The question addressed by these PET-OMAD-S calculations in UPET 0.3.1 is at which share of Br replaced by H the mean nearest-neighbour distance of KBr (rock salt) equals 3.047 Å, within a tolerance of 0.020 Å. Only the settings 0, 25, 50, 75 and 100 % were available for the runs.

Starting from 25 %, the first result is 3.221 Å. The value is above the target. Since one run alone does not indicate the direction, a second calculation follows at 50 %, yielding 3.145 Å.

A straight line through the last two runs reaches the target at about 82 %. The nearest available setting is 75 %, which gives 3.040 Å. The result lies within the tolerance, and the search is complete after three runs.